**A screen of crystals that contain bismuth for a given refractive index at 193 nm**

We search among 13 crystals that contain bismuth for one with a refractive index at 193 nm of 1.3. A difference of 0.1 is allowed. Each candidate is calculated in turn with PBEsol in VASP 6.6.1. Earlier calculations give the band gap of each candidate. The table below lists them.

| candidate | structure | band gap (eV) |
|---|---|---|
| BaTa2Bi2O9 | I4/mmm | 2.100 |
| Bi2TeO6 | Cmce | 1.329 |
| Ba2TaBiO6 | R-3 | 2.450 |
| ScAg2BiS4 | P2/m | 0.562 |
| Ti3Bi4O12 | I4/mmm | 1.662 |
| LaAl2BiO6 | P-3m1 | 2.118 |
| CaMg2BiN | P4/mmm | 0.000 |
| CaTa2Bi2O9 | I4/mmm | 2.084 |
| AgAuBi8 | C222 | 0.000 |
| Ta2PbBi2O9 | I4/mmm | 1.916 |
| BaSrBi2O6 | Cm | 0.154 |
| Bi2Te3 | I4_1md | 0.000 |
| Li3BiO4 | I-43m | 1.151 |

Earlier results for crystals that contain bismuth show a pattern. Those with a larger band gap mostly have a higher refractive index at 193 nm. We use this to choose the next candidate. We begin with BaTa2Bi2O9 and obtain 2.0. The result is too high. A crystal with a smaller band gap should help. We choose Li3BiO4, at 1.151 eV, and get 2.1. The rule of thumb did not work for Li3BiO4. Its result lies further from the target. The band gap is only part of the story. We go on. Since the value is too high, the search moves to a smaller band gap and takes CaMg2BiN (0.000 eV), which yields 1.3. With this crystal the search is complete.